Calculations with LDA in VASP 6.6.1 determine the thickness of a hydrogen-capped film with (110) faces at which the electron affinity of SiC (zinc blende) comes to 3.289 eV, within 0.030 eV. Before these calculations, each structure was relaxed with PBE. The accessible settings are limited to 6.2, 9.3, 12.4 and 15.5 Å.

At 6.2 Å, the first result is 2.927 eV. The first run sat at one end of the settings and fell short of the target. Only one side is left to search, so 9.3 Å comes next, with 3.272 eV. The result is within the tolerance, so the search stops here, after two runs.